The aim was to find which of 10 crystals that contain selenium has a band gap of 3.57 eV, within 0.07 eV. Candidates were calculated one after another using r2SCAN0 in VASP. All structures were first relaxed with r2SCAN, a method other than the one used here.

The following table lists the mean atomic mass, which is known for every candidate.

| candidate | mean atomic mass (u) |
|---|---|
| Pb5Te2Se3 (R-3m) | 153 |
| Zn4Te2SeS (P-42m) | 78 |
| Ga2CuAgTe3Se (P1) | 97 |
| Cd4Te2SeS (P-42m) | 102 |
| Li2YSbTe2Se2 (P2/m) | 80 |
| Mg4Te2SeS (P-42m) | 58 |
| LiNbSe3 (R3c) | 67 |
| Cd4TeSeS2 (Amm2) | 90 |
| MgSe (NiAs type) | 52 |
| InCuSeS (P-4) | 72 |

In earlier results for crystals that contain selenium, crystals whose mean atomic mass is higher mostly have a smaller band gap. We rely on this trend when selecting candidates.

The first calculation, for Pb5Te2Se3, gave 1.66 eV. The last result fell short of the target. We therefore moved to a lower mean atomic mass and calculated Cd4TeSeS2 (90 u), obtaining 2.14 eV. With the result below the target, we turned to MgSe, whose mean atomic mass of 52 u is lower. It yielded 4.50 eV. A straight line through the last two results puts the target at a mean atomic mass of about 67 u. Of the remaining candidates, LiNbSe3 comes nearest, at 67 u, and it gave 1.96 eV. The last two results define a straight line that reaches the target at a mean atomic mass of about 57 u. The nearest remaining candidate, Mg4Te2SeS with 58 u, gave 3.58 eV. It is therefore the crystal that was looked for. The search required five runs.